**Finding the shear strain between [0001] and [1-100] that gives Ti (hcp) the wanted minimum optical phonon frequency**

Target for Ti (hcp): a minimum optical phonon frequency of 119.6 cm⁻¹, within 0.4 cm⁻¹. I change the shear strain between [0001] and [1-100] and calculate each setting with PET-MAD-S 1.6 in UPET. For this, I am restricted to runs at 0, +1.8, +3.6 and +5.4 %.

At 0 % the result is 121.0 cm⁻¹. My starting point was already at the end of the range, and the result there was too high. That leaves only one direction to go, so the next run was +3.6 %, which gave 116.2 cm⁻¹. The last two runs, joined by a straight line, point to about +1.1 %. The closest I can take is +1.8 %, which gives 119.5 cm⁻¹. This is within tolerance, so the search ends after three runs.

Here are all the runs described above, in the order I made them.

```
strain (%)  min. optical phonon at Γ (cm⁻¹)
0                                     121.0
3.6                                   116.2
1.8                                   119.5
```